I want to know at what share of S replaced by Cl the lattice parameter c of MgZnCd2S4 (Pm) comes to 6.5939 Å, within 0.0200 Å, and I determine this from r2SCAN+D4 calculations run in the unnamed plane-wave code. Only the following settings can be run: 0, 6.25, 12.5 and 25 %.

My first setting was 12.5 %, which gives 6.8922 Å. The result lies above the target. To see which way the value moves, I made a second run at 25 %. It comes out at 6.6051 Å. This value is acceptable, and I stopped the search.